### Looking for the right ionisation energy among films that contain selenium

Among 10 films that contain selenium, the aim is one with an ionisation energy of 5.05 eV, give or take 0.05 eV. The ionisation energy is calculated with PBE in the unnamed code for one candidate after another.

The table below lists the band gap of each candidate, taken from earlier calculations.

```
candidate	crystal structure	film	band gap (eV)
Cd2Hg2SeS3(11-20)	P3m1	6.4 Å	1.57
MgCdSe2(11-20)	R3m	4.3 Å	2.44
CdSnTeSe(11-20)	R3m	8.7 Å	0.76
Pb2SeS(110)	P4mm	9.2 Å	0.92
ZnCd3Te2Se2(11-20)	P3m1	4.4 Å	2.26
K6Au6Ge3Te4Se8(010)	–	10 Å, Te at the surface	1.31
MgSe(110)	rock salt	11.7 Å	1.19
MgHgTeSe(11-20)	R3m	6.7 Å	1.38
PbSeO3(001)	P2_1/m	6.4 Å	3.72
CdHg4TeSe4(010)	Imm2	9.0 Å	0.57
```

Earlier results for films that contain selenium show that those with a larger band gap mostly have a higher ionisation energy as well, which helps guide the choice. The first candidate is ZnCd3Te2Se2(11-20), and its ionisation energy comes out as 5.74 eV. Since the value is above the target, Pb2SeS(110) follows, its band gap of 0.92 eV being smaller. It returns 4.57 eV. By a linear estimate from the last two results, the target lies near a band gap of 1.47 eV. The closest remaining candidate is MgHgTeSe(11-20), at 1.38 eV, which yields 5.37 eV. A straight line through the last two results puts the target at a band gap of about 1.20 eV. Of the candidates left, MgSe(110) comes nearest (1.19 eV), and it gives 5.03 eV. That matches the target of 5.05 eV, so this crystal is the one sought.